### Screening crystals of space group Pnma for a given volume per atom

Among 10 crystals of space group Pnma, one with a volume per atom of 31.4 Å³, within 0.7 Å³, is sought. Calculations use PBE in VASP 6.6.1, for one candidate at a time. Each candidate is listed below with its known mean atomic mass.

\begin{tabular}{lr}
\hline
candidate & mean atomic mass (u) \\
\hline
CdSe & 96 \\
Be2S & 17 \\
Be2Se & 32 \\
AlN & 20 \\
PbO & 112 \\
HfSi & 103 \\
Sb & 122 \\
Te & 128 \\
RuP & 66 \\
BeS & 21 \\
\hline
\end{tabular}

Among crystals of space group Pnma, earlier results link a higher mean atomic mass to a larger volume per atom in most cases. This guides the search.

The first candidate is PbO. Its volume per atom comes out at 21.0 Å³.

Since the result is too low, Te comes next. Its mean atomic mass of 128 u is higher. The calculation gives 31.8 Å³.

This is the crystal that was looked for. The search took two runs.